The goal is a lattice parameter a of 10.47 Å, within 0.02 Å. We test 11 crystals of space group Fm-3m that contain chlorine one by one, using MACE-MPA-0 in MACE.

For each candidate, the known mean atomic mass is given below.

| candidate | mean atomic mass (u) |
|---|---|
| Cs2WCl6 | 73.60 |
| Rb2PtCl6 | 64.30 |
| Li6ZnCl8 | 26.04 |
| Li6NiCl8 | 25.60 |
| CsTlCl3 | 88.73 |
| Rb2HfCl6 | 62.46 |
| Li6CuCl8 | 25.92 |
| Na2SnCl6 | 41.93 |
| Cs2HfCl6 | 73.00 |
| Li6CdCl8 | 29.18 |
| Li6HgCl8 | 35.06 |

This trend holds for crystals of space group Fm-3m that contain chlorine in earlier results: a higher mean atomic mass mostly means a larger lattice parameter a. It guides the next choice.

A first calculation, for Cs2WCl6, gives 10.68 Å. Too high, so a crystal with a lower mean atomic mass is tried: Rb2HfCl6, at 62.46 u, which gives 10.46 Å. It meets the target within the tolerance. The search ends after two runs.